Our task is to locate the biaxial strain in the (001) plane that brings the mean nearest-neighbour distance of PdPt3Si2Ge2 (Pm) to 2.484 Å, within 0.001 Å, by means of PBE calculations in GPAW. Runs may be carried out at -2.4, -1.2, 0, +1.2 and +2.4 %, and at no other settings.

We begin at -1.2 %, which yields 2.471 Å.

As the value found so far is too low and stretching a crystal usually moves its atoms apart, the search continues with +1.2 %. The result at this setting is 2.484 Å.

The result therefore meets the target within the tolerance. In total, two runs were needed.